Which of 15 films that contain silicon has an ionisation energy of 8.26 eV, within 0.20 eV? Candidates are calculated one by one with r2SCAN in the unnamed code.

Earlier calculations give the band gap of each candidate:

| candidate | crystal structure | film | band gap (eV) |
|---|---|---|---|
| Sr3SiO(100) | Pnma | 3.5 Å | 0.27 |
| Ag2HgSiTe4(100) | I-42m | 9.4 Å | 0.46 |
| Si2Sn(100) | Imma | 6.1 Å, H-capped | 1.14 |
| Si5C(100) | I-4m2 | 7.1 Å, H-capped | 0.37 |
| Si3Ge(11-20) | R3m | 15.5 Å, H-capped | 1.04 |
| WSiO4(110) | I4_1md | 4.3 Å | 0.90 |
| SiO2(110) | rutile | 15.0 Å | 4.78 |
| ZnSiO3(11-20) | R-3 | 4.8 Å | 3.42 |
| Si2GeC(11-20) | P3m1 | 8.5 Å | 0.15 |
| Si3Sn(010) | Fmm2 | 9.6 Å, H-capped | 0.95 |
| Si2Ge3C(100) | Imm2 | 9.1 Å | 0.16 |
| Sr2HfSiO6(110) | Fm-3m | 10.9 Å | 1.75 |
| Zn2SiO4(010) | Pbam | 9.4 Å | 2.63 |
| SiGeO4(100) | Cmmm | 12.3 Å | 3.72 |
| CdSiN2(010) | Pna2_1 | 13.3 Å | 1.81 |

Among films that contain silicon, those with a larger band gap mostly have a higher ionisation energy, according to earlier results. The choice follows that.

To begin, Si2Sn(100) was calculated. It gives 4.74 eV.

The last result is below the target, so the search moves to a larger band gap. SiGeO4(100), with 3.72 eV, gives 8.42 eV.

Done in two runs: this crystal is the one that was looked for.